This workflow looks for the biaxial strain in the (0001) plane that brings the band gap of Hf2Se3S (P3m1) to 1.21 eV, with a tolerance of 0.02 eV. The calculations use B3LYP in VASP. The crystal structures used here were relaxed beforehand with PBE+D3(BJ). The set of settings for which runs can be carried out is fixed to -1.5, -1, -0.5 and 0 %.

The search starts at 0 %, where the result is 1.43 eV. Because the first run was made at an extreme setting and came out too high, every remaining choice lies on one side of it. The workflow therefore moves to -1 %, and this run returns 1.26 eV. A straight line through the last two runs reaches the target at about -1.29 %. The nearest available setting is -1.5 %, which gives 1.17 eV. The search ends without a setting inside the tolerance. Between -1.5 % and -1 %, two adjacent settings, the result passes through 1.21 eV, yet neither run is close enough. The nearer one is -1.5 %, giving 1.17 eV, and a linear estimate puts the target at roughly -1.28 %.